Using VASP with PBEsol, we calculate the volume per atom of 9 crystals that contain caesium one at a time, until one reaches 37.7 Å³ within 0.4 Å³.

The table below lists the mean atomic mass of each candidate, which is already known.

```json
[
  {"candidate": "CsTlCl3", "structure": "Fm-3m", "mean atomic mass (u)": 88.73},
  {"candidate": "Cs2LuAgI6", "structure": "Fm-3m", "mean atomic mass (u)": 131.01},
  {"candidate": "CsRbAg4I6", "structure": "Amm2", "mean atomic mass (u)": 117.60},
  {"candidate": "Cs3LuBr3Cl3", "structure": "R3m", "mean atomic mass (u)": 91.98},
  {"candidate": "CsTlSn2Cl6", "structure": "P4/mmm", "mean atomic mass (u)": 78.74},
  {"candidate": "Cs2AgAuBr2Cl4", "structure": "Fmmm", "mean atomic mass (u)": 87.23},
  {"candidate": "CsRb5O6", "structure": "Imm2", "mean atomic mass (u)": 54.69},
  {"candidate": "Cs2NaTaS4", "structure": "Fddd", "mean atomic mass (u)": 74.75},
  {"candidate": "Cs2S", "structure": "Pnma", "mean atomic mass (u)": 99.29}
]
```

For crystals that contain caesium, earlier results mostly pair a higher mean atomic mass with a larger volume per atom. Candidates are picked with this in mind. For Cs2AgAuBr2Cl4, the first candidate, the result is 30.0 Å³. Since the result falls short, the next pick has a higher mean atomic mass: CsRbAg4I6 at 117.60 u, yielding 37.9 Å³. The search is therefore over: this crystal meets 37.7 Å³.